### The biaxial strain in the (0001) plane needed for a given band gap of ZnTe (wurtzite)

This section finds the biaxial strain in the (0001) plane at which the band gap of ZnTe (wurtzite) comes to 1.131 eV, within 0.003 eV, using calculations with WC in FLEUR MaX-R8.1. Before these calculations, the structures were relaxed with a different method, r2SCAN. Calculations are available only at -1.2, 0, +1.2 and +2.4 %.

The first run, at 0 %, gives 1.123 eV. This is below the target. One run does not show which way to go, so a second run is made at +1.2 %. It gives 1.084 eV. That moved away from the target. The next run therefore goes to the other side, at -1.2 %, and gives 1.137 eV. The search ends without a match. Between -1.2 % and 0 %, two adjacent settings, the result crosses the target of 1.131 eV, although neither comes within the tolerance. Of the two, -1.2 % comes closest with 1.137 eV. Interpolating linearly gives a setting of about -0.7 %.

For reference, the runs are summarized below in the order in which they were performed.

| strain (%) | band gap (eV) |
|---|---|
| 0 | 1.123 |
| 1.2 | 1.084 |
| -1.2 | 1.137 |